The problem is to find the biaxial strain in the (100) plane at which the band gap of HfTi3O8 (Cm) reaches 2.90 eV, within 0.01 eV. Calculations with r2SCAN in VASP are used to answer it. Runs may be carried out at -2, -1, 0, +1 and +2 %, and at no other settings.

We begin at 0 %, which yields 2.69 eV. Because the value is too low and its dependence on the setting is not yet known, a second run follows at -1 %. It gives 2.79 eV.

From a linear estimate based on the last two runs, the target should be reached at about -2.1 %. The run at -2 %, the nearest possible setting, gives 2.90 eV. This agrees with the target within the tolerance, and the search concludes.